## Which of the crystals of three elements has the wanted transverse speed of sound

The question is which of 9 crystals of three elements has a transverse speed of sound of 1.9 km/s, within 0.1 km/s. The transverse speed of sound is calculated with PET-MAD-S 1.6 in UPET, one candidate at a time. Earlier calculations already give the mean nearest-neighbour distance of every candidate. They are listed below.

| candidate | mean nearest-neighbour distance (Å) |
|---|---|
| TaNb3P4 (C2) | 2.5373 |
| Ti3MoN2 (Imm2) | 2.0285 |
| GaInSb2 (P3m1) | 2.7060 |
| ZrSnSe4 (Imma) | 2.7004 |
| Ge2SnN4 (Pm) | 1.8760 |
| Rb4HCl3 (P4/mmm) | 3.2018 |
| KTlI2 (P-3m1) | 3.5342 |
| SnPb6Te7 (R-3m) | 3.2570 |
| TaVN2 (Pmm2) | 2.1446 |

In earlier results for crystals of three elements, the transverse speed of sound was mostly lower where the mean nearest-neighbour distance was larger. I took this as the guide for the search.

1. I started with Ge2SnN4. Its transverse speed of sound comes out as 3.2 km/s.
2. Since the value is too high, the next choice is TaNb3P4, whose mean nearest-neighbour distance is larger at 2.5373 Å. The result is 3.6 km/s.
3. Contrary to expectation from mean nearest-neighbour distance, the result for TaNb3P4 lies further from the target. The search continues with another candidate. Since the value is too high, the next choice is SnPb6Te7, whose mean nearest-neighbour distance is larger at 3.2570 Å. The result is 1.6 km/s.
4. The linear estimate from the last two results is a mean nearest-neighbour distance of about 3.1490 Å. The closest remaining candidate is Rb4HCl3, at 3.2018 Å, giving 1.9 km/s.

This is the crystal in question. The search is finished after four runs.